**Searching among crystals that contain hafnium for a prescribed maximum zone-centre phonon frequency without LO shift**

We seek, among 11 crystals that contain hafnium, a crystal with a maximum zone-centre phonon frequency without LO shift of 158.38 cm⁻¹ to within 20.00 cm⁻¹. Each candidate is calculated in turn with PBEsol, using GPAW. For each of the candidates, the bulk modulus has been determined in previous calculations. The values are as follows.

```
candidate      structure  bulk modulus (GPa)
Hf2SiGeO8           P2/m                 243
HfNiSi      half-Heusler                 168
ZrHfO4             I-4m2                 189
Zr2HfPb3O9          P3m1                 134
LuZrHf2            P-6m2                  91
ZrHfSiC           P4/mmm                 163
HfO2            I4_1/amd                 194
HfMoN2F2           P-4m2                 235
HfGe           rock salt                 126
HfWC                P3m1                 251
HfCoBi      half-Heusler                 139
```

Previous calculations on crystals that contain hafnium indicate that the maximum zone-centre phonon frequency without LO shift is mostly higher where the bulk modulus is higher. This relation, limited to crystals that contain hafnium, is used to choose the next candidate. We begin with HfMoN2F2, for which the calculation gives 650.11 cm⁻¹. The value is above the target, and the next candidate is therefore Zr2HfPb3O9, whose bulk modulus of 134 GPa is lower. Its result is 779.86 cm⁻¹. That Zr2HfPb3O9 moves the result away from the target runs against the rule of thumb and indicates that more than the bulk modulus is involved. The search continues from here. As the last result is too high, we move to LuZrHf2, whose bulk modulus is lower at 91 GPa, and obtain 150.28 cm⁻¹. This meets the target 158.38 cm⁻¹ within the tolerance, and the search among the crystals concludes after three runs.